The task is to find the biaxial strain in its plane at which GeSnSe4 (single layer) has a maximum zone-centre phonon frequency without LO shift of 293.9 cm⁻¹, within 1.0 cm⁻¹. Each trial is a PBEsol calculation in GPAW 26.7.0. The settings at which a run can be made are -2.4, -1.2, 0, +1.2 and +2.4 %, and none besides.

A first calculation at 0 % yields 283.9 cm⁻¹. The value is below the target. One run alone does not show the direction to move in, so we try +1.2 % next and obtain 278.3 cm⁻¹. Drawing a straight line through the two most recent results, we expect the target near -2.1 %. We therefore run at -2.4 %, the closest setting to hand, and obtain 294.3 cm⁻¹. The target is reached at -2.4 %, where the value is 294.3 cm⁻¹, after three runs.

The runs described above are listed in the table below, in the order in which they were carried out.

| strain (%) | max. phonon at Γ, no LO shift (cm⁻¹) |
|---|---|
| 0 | 283.9 |
| 1.2 | 278.3 |
| -2.4 | 294.3 |